Using PBEsol in VASP, I looked for the biaxial strain in the (0001) plane at which the volume per atom of MgZn5O6 (R3) equals 11.977 Å³ to within 0.020 Å³. I could only run the calculations at -2, -1, 0, +1 and +2 %, so the answer has to come from those settings.

At 0 %, the result is 11.857 Å³. So far the value was too low. It is well established that stretching a crystal usually gives it more volume, so the next setting to try was +1 %, and it gave 11.967 Å³. This is within the tolerance, so the search is over.